## Target minimum direct gap for H2C3S2 (P2_1/c): scan of pressure

Which pressure gives H2C3S2 (P2_1/c) a minimum direct gap of 0.61 eV within 0.03 eV? Runs with PBEsol+D3(BJ) in GPAW answer this. Crystal structures relaxed with r2SCAN+D3(BJ) before these calculations. Runs are possible only at 0, 2, 4, 6 and 8 GPa.

The first run, at 4 GPa, gives 0.86 eV. The value is too high, and the direction is not yet known. A second run at 2 GPa gives 1.03 eV.

The step went the wrong way. Reversing to 6 GPa gives 0.73 eV. The last two runs, joined by a straight line, put the target near 7.6 GPa. At 8 GPa, the closest setting available: 0.62 eV. This meets the target: 0.62 eV at 8 GPa, reached in four runs.